Which of 10 crystals that contain antimony has a bulk modulus of 32.6 GPa, within 0.5 GPa? To find out, we calculate the bulk modulus with PBE in VASP, one candidate at a time.

Earlier calculations already give the mean nearest-neighbour distance of each candidate, as listed in the following table.

| candidate | mean nearest-neighbour distance (Å) |
|---|---|
| Al4InSb5 (Imm2) | 2.71 |
| Ga2SbAs (P3m1) | 2.55 |
| AlGa3Sb4 (P-4m2) | 2.69 |
| Ga3InSb2As2 (Amm2) | 2.59 |
| CoSb3 (Im-3) | 2.54 |
| AlGa2SbAs2 (I-4m2) | 2.53 |
| SrHfSb2Te2 (P4mm) | 3.08 |
| CdSb2 (Pna2_1) | 2.84 |
| Al2In2SbAs2P (Pmm2) | 2.53 |
| Ga3InSb4 (Pmm2) | 2.71 |

Earlier results for crystals that contain antimony show that those with a larger mean nearest-neighbour distance mostly have a lower bulk modulus. We used this to guide our choice of candidates.

1. We start with Ga3InSb4. Its bulk modulus is 42.5 GPa.
2. The result is above the target. Following the rule of thumb, we turn to a larger mean nearest-neighbour distance and try CdSb2 (2.84 Å), which gives 32.3 GPa.

That matches the target of 32.6 GPa, and so this crystal is the one sought. The search took two runs in total.